# Crystals of space group R-3m: which one has the wanted Fermi velocity

This search covers 9 crystals of space group R-3m. The goal is a Fermi velocity of 12.57 ×10⁵ m/s, within 0.30 ×10⁵ m/s. Each candidate is calculated in turn with PBE in Quantum ESPRESSO 7.5. The mean atomic masses of all candidates are known in advance. They are shown below.

| candidate | mean atomic mass (u) |
|---|---|
| MgCd3 | 90 |
| Nb2SiC | 56 |
| ZrCuN2 | 46 |
| TiAl | 37 |
| SnPb | 163 |
| Ti2SiN | 34 |
| Y2CN | 51 |
| Sc2CN | 29 |
| GeSn | 96 |

Among crystals of space group R-3m, a higher mean atomic mass usually goes with a higher Fermi velocity. The search uses this to pick the next candidate.

The search starts with ZrCuN2. The result is 2.76 ×10⁵ m/s.

This lies below the target. Next is SnPb, whose mean atomic mass is higher, at 163 u. Its result is 12.63 ×10⁵ m/s.

The search is complete after two runs. This crystal meets the target.